Task: among 11 crystals of space group P6_3/mmc, find one with a volume per atom of 5.2 Å³, within 0.7 Å³. Method: SevenNet-0. Program: SevenNet. One candidate per run.

The candidates, with their known mean atomic mass:

| candidate | mean atomic mass (u) |
|---|---|
| Ni3Sn | 74 |
| Ca3BPO3 | 26 |
| TlAuO2 | 108 |
| Cu2AuSn3 | 113 |
| Ti2AlC | 34 |
| La | 139 |
| C | 12 |
| Fe3Sn | 72 |
| BaZrSe3 | 93 |
| NdAuPb | 183 |
| Zn2Al2O5 | 29 |

Earlier results for crystals of space group P6_3/mmc show a trend. Those with a higher mean atomic mass mostly have a larger volume per atom. This guides the choice of candidates.

1. Start with Ti2AlC. The run gives 14.0 Å³.
2. The last result is too high, so the search moves to a lower mean atomic mass. C (12 u) gives 5.7 Å³.

This is the crystal we were looking for. No further candidate is needed.